**Finding the share of P replaced by As at which Au4Pb2SbP3 (Cm) attains a target formation energy**

Calculations with VASP at the PBEsol level were used to find the share of P replaced by As for which the formation energy of Au4Pb2SbP3 (Cm) lies within 0.0100 eV/atom of 0.0391 eV/atom. Only a fixed set of settings could be run, namely 0, 33.3, 66.7 and 100 %.

My first calculation was made at 0 % and gave −0.0297 eV/atom. At the extreme setting used first, the result came out too low. This left settings on one side only, and the following run, at 66.7 %, gave 0.0597 eV/atom.

Since the target falls between the values at 0 % and 66.7 %, the next run was at 33.3 %, between the two. The result was 0.0121 eV/atom. The search ended without a match. The target of 0.0391 eV/atom falls between the results for the neighbouring settings 33.3 % and 66.7 %, but both lie outside the tolerance. I report 66.7 % as the closest, at 0.0597 eV/atom, and linear interpolation places the target near 52 %.

The table below collects each of these runs in chronological order.

```
share replaced (%)  formation energy (eV/atom)
0                                      −0.0297
66.7                                    0.0597
33.3                                    0.0121
```